### Screening of crystals that contain sodium for a given longitudinal speed of sound

Calculations with MACE-MPA-0+D3(BJ) in MACE are made for one candidate at a time to find which of 12 crystals that contain sodium has a longitudinal speed of sound of 5.84 km/s to within 0.10 km/s.

Table of mean nearest-neighbour distances for all candidates, taken from earlier calculations:

| candidate | structure | mean nearest-neighbour distance (Å) |
|---|---|---|
| NaLiTaNbO6 | R3 | 1.976 |
| K3Na3Sb2O8 | P2 | 2.180 |
| NaLaAu4O8 | I-4 | 2.100 |
| NaAl2AgSe4 | I-4 | 2.474 |
| BaNa2MgPNO8 | P3 | 1.729 |
| Na2GeS3 | Cmc2_1 | 2.388 |
| Na4BrCl3 | I4/mmm | 2.800 |
| Na4TiZn2SnSe6S2 | Cm | 2.504 |
| NaLaHf2O6 | P4/mmm | 2.199 |
| BaNa2MgN2O8 | P-3 | 1.673 |
| NaCa2LiSi2H2O8 | P1 | 1.613 |
| Na3AsS4 | I-43m | 2.435 |

Earlier results for crystals that contain sodium show that those with a larger mean nearest-neighbour distance mostly have a lower longitudinal speed of sound. This guides the choice of candidates.

The first candidate is Na4TiZn2SnSe6S2. Its longitudinal speed of sound comes out as 3.43 km/s. The value falls short of the target. Next is BaNa2MgPNO8, which has a smaller mean nearest-neighbour distance (1.729 Å). Result: 5.81 km/s. That matches the target of 5.84 km/s, so this crystal is the one sought. The search is complete after two runs.